At what strain along [100] under uniaxial stress does the uniaxial stress of BaCu2S2 (I4/mmm) reach -2.5 GPa, to within 0.2 GPa? Calculations with PBE+D3 in CP2K 2026.2 answer the question. The choice is limited, as the calculations can be carried out only at -2, -1, +1 and +2 %.

Starting at -1 %, we obtain -1.2 GPa. So far the value is too high. Since more stretching needs more tensile stress, the next setting to try is -2 %, which gives -2.4 GPa. Close enough to the target of -2.5 GPa, that result ends the search.